Choosing the pressure that gives CsKCr4As4 (C2/m) its target mean nearest-neighbour distance

Which pressure gives CsKCr4As4 (C2/m) a mean nearest-neighbour distance of 2.6190 Å, within 0.0020 Å? Runs with PBE in VASP settle this. We may carry out runs at 0, 1, 2, 3 and 4 GPa and at no intermediate or additional settings.

Run 1 at 2 GPa: 2.5996 Å. At present the value is too low. It is known that pressure usually brings the atoms closer together, so the search moves to 0 GPa. This gives 2.6184 Å. That is close enough to the target, so we stop here.